Which of the films that contain selenium has the wanted ionisation energy

This entry searches 10 films that contain selenium for an ionisation energy of 4.734 eV, within 0.060 eV. Each candidate is calculated in turn with RPBE in VASP 6.6.1. All calculations start from structures that had been relaxed with PBEsol. Below is the band gap for every candidate. These values were calculated earlier.

```
candidate          crystal structure                     film  band gap (eV)
Pb6SeS5(010)                    C2/m                   18.9 Å            0.2
Zn2HgSe3(100)                   Imm2                    8.2 Å            1.4
Ti5Se2O8(001)                      –  12 Å, Se at the surface            0.5
CdPbSe2(11-20)                  R-3m                    8.3 Å            1.1
Cd3Te2Se(110)                      –  14 Å, Se at the surface            1.2
SnPb2Se3(11-20)                P-3m1                    8.5 Å            0.8
Ge2SeS(010)                       Cm                    7.7 Å            0.9
Pb5Te2Se2S(11-20)                R3m                    8.8 Å            1.1
BaSeS3(001)                   P2_1/m                   13.6 Å            1.2
Zn2SeS(11-20)                    R3m                    3.9 Å            2.7
```

The choice is guided by earlier results for films that contain selenium. In these, a larger band gap mostly comes with a higher ionisation energy. Starting with BaSeS3(001) gives 4.830 eV. The result is above the target. The next candidate should have a smaller band gap. CdPbSe2(11-20), at 1.1 eV, gives 4.713 eV. This crystal is the match. The search took two runs.